Our goal is to find, among 12 crystals that contain boron, a crystal with a shear modulus of 116.3 GPa, to within 5.0 GPa. The shear modulus is calculated with PET-OMat-S in UPET, one candidate at a time.

The table below lists the formation energy for each candidate, taken from earlier calculations.

```json
[
  {"candidate": "GaBSbAs", "structure": "Pmm2", "formation energy (eV/atom)": 0.178},
  {"candidate": "Nb2VB3", "structure": "I4/mmm", "formation energy (eV/atom)": -0.484},
  {"candidate": "TiB", "structure": "I4_1/amd", "formation energy (eV/atom)": -0.807},
  {"candidate": "GaInBN3", "structure": "Imm2", "formation energy (eV/atom)": -0.136},
  {"candidate": "CoNi2PtB4", "structure": "Pm", "formation energy (eV/atom)": -0.178},
  {"candidate": "Fe5SnB2", "structure": "I4/mcm", "formation energy (eV/atom)": -0.089},
  {"candidate": "AlGa2B3N6", "structure": "P3m1", "formation energy (eV/atom)": -0.641},
  {"candidate": "Ga4B3Sb7", "structure": "R3m", "formation energy (eV/atom)": 0.242},
  {"candidate": "B6PN5", "structure": "R3", "formation energy (eV/atom)": -0.777},
  {"candidate": "YSc4B2N7", "structure": "Cm", "formation energy (eV/atom)": -1.283},
  {"candidate": "ZrHf2BCN", "structure": "Pm", "formation energy (eV/atom)": -1.147},
  {"candidate": "GaBN2", "structure": "P3m1", "formation energy (eV/atom)": -0.463}
]
```

Earlier results give a useful rule for crystals that contain boron: where the formation energy is higher, the shear modulus is mostly lower. We let this guide the choice.

We start with TiB, and its shear modulus comes out as 165.5 GPa.

Too high. GaBN2, whose formation energy is -0.463 eV/atom, is higher in formation energy and gives 118.7 GPa.

So this crystal is the one we wanted, and we are done.